At which biaxial strain in its plane does the electron affinity of MoO2 (single layer) come to 5.810 eV, within 0.030 eV? Calculations with PBEsol, run in Quantum ESPRESSO 7.5, are used to settle this. Runs are possible only at the following settings: 0, +1, +2 and +4 %.

Starting at 0 %, the workflow obtains 5.673 eV.

With the starting setting at the edge of what is available and its result below the target, the search can only proceed in one direction. It moves to +2 %, where the calculation returns 5.943 eV.

A linear estimate based on the last two runs gives about +1.0 %, and the run at the nearest available setting, +1 %, results in 5.812 eV.

The result is within the tolerance, so the workflow accepts it and stops the search.